The task was to find the strain along [0001] under uniaxial stress at which the density of Mo2Te3Se (P3m1) reached 7.58 g/cm³, within 0.01 g/cm³. This was determined with rev-vdW-DF2 calculations in VASP 6.6.1. Only the settings -3, -2, -1 and 0 % were available for runs.

The search started at 0 %, which gave 7.52 g/cm³. It was known that stretching a crystal usually lowers its density. As the current value was too low, the search moved to -1 %, which gave 7.59 g/cm³. This was within the tolerance, and the search ended after two runs. The runs, interpolated, gave about -0.86 % as the setting for exactly 7.58 g/cm³.